**Density of GaInHgTe4 (I-4) as a function of biaxial strain in the (001) plane**

Target: density of GaInHgTe4 (I-4) at 6.06 g/cm³ ± 0.01 g/cm³. Variable: biaxial strain in the (001) plane. Method r2SCAN, program unnamed. Runs are available only at 0, +0.75, +1.5 and +2.25 %.

Start at 0 %. Result: 6.09 g/cm³. Because stretching a crystal usually lowers its density, a value that is too high calls for a step toward +1.5 %. Run at +1.5 %: 6.02 g/cm³. Estimate by straight line: +0.64 %. Next run at +0.75 %: 6.06 g/cm³. The result is close enough to 6.06 g/cm³. Search ends.